### Search among films with (010) faces that contain chlorine for a wanted surface energy

This search went through 8 films with (010) faces that contain chlorine to find one with a surface energy of 0.27 J/m², within 0.01 J/m², with the surface energy obtained for each candidate in turn from PBEsol calculations in Quantum ESPRESSO. The table below gives the mean nearest-neighbour distance for each candidate, taken from calculations made earlier.

| candidate | crystal structure | film | mean nearest-neighbour distance (Å) |
|---|---|---|---|
| Li2AgCl3(010) | Immm | 5.2 Å | 2.494 |
| K3Na2Cl5(010) | Immm | 9.1 Å | 2.925 |
| ZnCl2(010) | Pna2_1 | 11.7 Å | 2.221 |
| Na2MnCl4(010) | Pbam | 5.9 Å | 2.525 |
| BaCSNCl(010) | P2_1/m | 11.4 Å | 1.961 |
| PbCl2(010) | Pnma | 9.0 Å | 2.758 |
| Zn2NCl(010) | Pna2_1 | 7.3 Å | 1.954 |
| KClO3(010) | P2_1/m | 11.2 Å | 1.741 |

The choice of the next candidate followed earlier results for films with (010) faces that contain chlorine, in which a larger mean nearest-neighbour distance was mostly accompanied by a lower surface energy.

The calculation for the first candidate, BaCSNCl(010), gave 0.30 J/m².

That was too high, so a crystal with a larger mean nearest-neighbour distance came next: ZnCl2(010), whose mean nearest-neighbour distance was 2.221 Å. It gave 0.27 J/m².

With this result close enough to 0.27 J/m², the search among the crystals was complete.